The aim is to find, among 9 point defects in crystals that contain oxygen, one whose maximum gap near the Fermi level equals 0.54 eV within 0.10 eV. Candidates are calculated one at a time with PBEsol, using GPAW.

Values of distance to the site's neighbours for all candidates, known from earlier calculations, are collected in the table below.

| candidate | crystal structure | defect | mean distance to neighbours (Å) |
|---|---|---|---|
| SnO2 | – | In-doped, sheet, cell of 36 atoms | 2.16 |
| HfTiO4 | P2_12_12 | 6.25% F | 2.18 |
| ZrO2 | Ccce | Y-doped, +2% biaxial strain in the (110) plane, cell of 24 atoms | 2.27 |
| Ba2PbO4 | I4/mmm | 25% Cl | 2.59 |
| YPO4 | I4_1/amd | As-doped, cell of 36 atoms | 1.70 |
| SiO2 | P3_221 | 11.1% B | 1.47 |
| TiSi2O6 | C222 | Ta-doped, cell of 36 atoms | 1.90 |
| ZrHfSi2O8 | I-4m2 | Al-doped, cell of 36 atoms | 1.74 |
| Zr3GeO8 | I-42m | V-doped, cell of 24 atoms | 2.11 |

Among point defects in crystals that contain oxygen, a larger distance to the site's neighbours mostly goes with a smaller maximum gap near the Fermi level, according to earlier results. The search uses this trend. For V-doped Zr3GeO8, the first candidate, the maximum gap near the Fermi level comes out as 1.13 eV. The value is too high. We therefore turn to Y-doped ZrO2, whose distance to the site's neighbours is larger at 2.27 Å, and obtain 4.11 eV. The value for Y-doped ZrO2 lies further from the target than expected from the distance to the site's neighbours. This shows that the distance to the site's neighbours is not all that counts. The search proceeds. To lower the result, we select Ba2PbO4 with 25% Cl, with a larger distance to the site's neighbours of 2.59 Å. Its value is 0.50 eV. This matches the target of 0.54 eV, so the search ends with this crystal.